Which of 13 crystals that contain sulfur has a static permittivity of 9.93, within 0.30? We calculate the static permittivity one candidate at a time with r2SCAN+D3(BJ) in the unnamed plane-wave code. Earlier calculations give the minimum direct gap of each candidate:

```
candidate	structure	minimum direct gap (eV)
CdS	P6_3mc	1.61
WS2	R3m	1.98
SnS2	Fd-3m	1.59
Zn4CdSe4S	Imm2	1.71
ZnS	P6_3mc	2.81
SnSeS	P-3m1	1.60
Au2C2SN2O	Pm	2.21
Na2C2SN2O	Pm	4.71
LiCuS	half-Heusler	1.47
CuCSN	P6_3mc	2.71
AlPSe2S2	C2	2.11
Zn2AlCuS4	I-42m	2.29
ZnAg2SiS4	Pmn2_1	1.91
```

Earlier results for crystals that contain sulfur show that those with a larger minimum direct gap mostly have a lower static permittivity. This guides the choice of candidates.

The calculation for AlPSe2S2, the first candidate, yields a static permittivity of 7.69.

Too low. The next choice is LiCuS, whose minimum direct gap of 1.47 eV is smaller, and its result is 10.03.

The result is close enough to 9.93, and this crystal completes the search.